The biaxial strain in the (001) plane needed for a given mean nearest-neighbour distance of Ag5PS4I2 (Amm2)

Here I looked for the biaxial strain in the (001) plane that gives Ag5PS4I2 (Amm2) a mean nearest-neighbour distance of 2.385 Å, allowing a deviation of 0.001 Å. All runs used r2SCAN+D3(BJ) in the unnamed code. Keep in mind that we can only run the calculations at -1, 0, +1 and +2 %, so the answer has to be one of those settings.

Starting at 0 %, the value is 2.379 Å.

The current result is too low, and stretching a crystal usually moves its atoms apart. Putting those two together, the next setting to try was +1 %. It gave 2.385 Å. That is close enough to 2.385 Å, so no further runs were needed.